The question was which of 13 crystals that contain gallium had an effective electron mass of 0.46 mₑ, within 0.02 mₑ. It was answered by LDA calculations in CP2K, one candidate after another. Earlier calculations had already given the band gap for every candidate, as shown in the following table.

| candidate | structure | band gap (eV) |
|---|---|---|
| Ga2In2AsP3 | Pmm2 | 0.487 |
| AlGaCu2O4 | P2/m | 1.465 |
| AlGaIn2AsP3 | Amm2 | 0.679 |
| Ga2BP3 | P3m1 | 0.718 |
| Al2GaN3 | I4/mmm | 2.458 |
| Ga2In3As2P3 | Imm2 | 0.342 |
| YScGa2N4 | Cm | 1.342 |
| AlGa2InP4 | Amm2 | 1.003 |
| Zn2Al2GaInO8 | C2/m | 2.563 |
| MgAlGa3CdO8 | R3m | 2.575 |
| AlGa2In2P5 | R3m | 0.816 |
| GaIn2Se3 | C2/m | 0.696 |
| Ga2TeSe | P6_3mc | 0.302 |

Candidates were chosen using a trend seen in earlier results for crystals that contain gallium, where a larger band gap mostly came with a larger effective electron mass. The first candidate was Ga2In2AsP3, with an effective electron mass of 0.05 mₑ. To raise the value, a larger band gap was needed. Al2GaN3, with a band gap of 2.458 eV, came next and gave 0.47 mₑ. With this, the crystal matching 0.46 mₑ had been found, after two runs.